# The volume per atom of Au (fcc) as a function of pressure

At what pressure would the volume per atom of Au (fcc) reach 16.5 Å³, within 0.1 Å³? Calculations with PBE in the unnamed code were used to find out. Only a fixed set of settings was available for the simulations: 0, 0.9, 2.1, 15, 22.5 and 30 GPa.

The initial run was made at 0 GPa and gave 18.0 Å³. With the current value too high, the search drew on a basic fact: pressure lowers the volume per atom. Following it, the next run was made at 0.9 GPa and gave 17.9 Å³. According to a linear estimate from the last two points, the target lay at about 13.50 GPa. The run at 15 GPa, the nearest setting, gave 16.5 Å³. This settled it: 15 GPa gave 16.5 Å³, meeting the target of 16.5 Å³ after three runs.